The task: among 12 films that contain copper, find one with a surface energy of 1.9 J/m², give or take 0.1 J/m². Each candidate is calculated separately with EAM, using LAMMPS. Earlier calculations give the mean nearest-neighbour distance for each candidate, as listed here.

| candidate | crystal structure | film | mean nearest-neighbour distance (Å) |
|---|---|---|---|
| CoCu(11-20) | R-3m | 8.6 Å | 2.4856 |
| Al4Cu3(100) | C2/m | 8.7 Å | 2.5523 |
| CoCu2(110) | C2/m | 4.7 Å | 2.4508 |
| CoCu3Ag(010) | Imm2 | 5.5 Å | 2.5172 |
| NiCu(11-20) | R-3m | 7.5 Å | 2.4868 |
| CuAu(100) | Pmmn | 5.6 Å | 2.5315 |
| Al4CuPt(101) | P4/mmm | 6.7 Å | 2.5575 |
| TiAl2Cu(100) | Imm2 | 8.2 Å | 2.7066 |
| Ni2Cu5(11-20) | R-3m | 3.8 Å | 2.4942 |
| Co2Cu3(001) | Immm | 6.3 Å | 2.5000 |
| CoNi2Cu(110) | Pmm2 | 6.0 Å | 2.4845 |
| Cu4Ag3Pt(11-20) | R3m | 6.8 Å | 2.5825 |

To choose the next candidate, we use a trend from earlier results for films that contain copper: where the mean nearest-neighbour distance is larger, the surface energy is mostly lower.

The first candidate is Al4CuPt(101). Its surface energy comes out as 0.6 J/m².

Being below the target, the result points to a smaller mean nearest-neighbour distance. For CoNi2Cu(110) (mean nearest-neighbour distance 2.4845 Å), the calculation gave 1.7 J/m².

Since the result is too low, CoCu2(110) comes next. Its mean nearest-neighbour distance of 2.4508 Å is smaller. The calculation gives 2.0 J/m².

This crystal meets the target, and we have found it after three runs.